### A search over the number of layers for a target electron affinity of CuI (P4/nmm)

The task is to find the number of layers that brings the electron affinity of CuI (P4/nmm) to 2.98 eV, within 0.02 eV. Each run is a calculation with PBEsol+D3(BJ) in Quantum ESPRESSO. The structures used here come from an earlier relaxation with r2SCAN+D3(BJ). Runs are possible at 1, 2, 3 and 5 layers, and at no other setting.

The first setting is 2 layers. It gives 2.90 eV. So far the value is too low. To learn which way to go, we calculate at 3 layers as well. This gives 2.99 eV. This is within the tolerance. No further run is needed.